Matching a wanted bulk modulus within crystals of three elements

Which of 11 crystals of three elements has a bulk modulus of 91 GPa, within 8 GPa? The bulk modulus is calculated with PET-OMAD-S in UPET, one candidate at a time.

The following table lists the mean nearest-neighbour distance of the candidates. All values come from earlier calculations.

```json
[
  {"candidate": "Si2Ge3Pb (Cm)", "mean nearest-neighbour distance (Å)": 2.445},
  {"candidate": "TaW3Si8 (Cmmm)", "mean nearest-neighbour distance (Å)": 2.615},
  {"candidate": "Ga7Sb3As4 (R3)", "mean nearest-neighbour distance (Å)": 2.497},
  {"candidate": "In3AsP2 (Cmc2_1)", "mean nearest-neighbour distance (Å)": 2.560},
  {"candidate": "ScCuS2 (P3m1)", "mean nearest-neighbour distance (Å)": 2.320},
  {"candidate": "B3PN2 (Imm2)", "mean nearest-neighbour distance (Å)": 1.644},
  {"candidate": "Sc3AlN4 (I4/mmm)", "mean nearest-neighbour distance (Å)": 2.146},
  {"candidate": "AlCN2 (P6_3/mmc)", "mean nearest-neighbour distance (Å)": 1.468},
  {"candidate": "LuNbSi2 (Pmc2_1)", "mean nearest-neighbour distance (Å)": 2.551},
  {"candidate": "La2PTe (P4/mmm)", "mean nearest-neighbour distance (Å)": 3.099},
  {"candidate": "TaRuN (P4/nmm)", "mean nearest-neighbour distance (Å)": 2.127}
]
```

The choice follows a trend seen in earlier results for crystals of three elements. Those with a larger mean nearest-neighbour distance mostly have a lower bulk modulus.

For In3AsP2, the first candidate, the bulk modulus is 61 GPa.

The result is too low. We turn to a smaller mean nearest-neighbour distance and choose Si2Ge3Pb (2.445 Å). It yields 60 GPa.

Si2Ge3Pb does not follow the rule of thumb. Its result is further from the target. Other factors besides the mean nearest-neighbour distance must matter. We go on. Since the result is too low, ScCuS2 comes next. Its mean nearest-neighbour distance of 2.320 Å is smaller. The calculation gives 92 GPa.

This is the crystal that was looked for. The search took three runs.